We determine, through calculations with r2SCAN in the unnamed plane-wave code, the shear strain between [110] and [001] at which the mean nearest-neighbour distance of NbAl2Ni (I-4m2) equals 2.671 Å within 0.001 Å. Because the runs could be performed only at 0, +1.5, +3 and +4.5 %, the search for the wanted value is restricted to these settings.

The search opens with a run at 0 %, which gives 2.678 Å. With the first run at a limit of the range and its value too high, the search could move in one direction only. It turned next to +3 %, and the result was 2.671 Å. This lies within the tolerance, so the search ends here.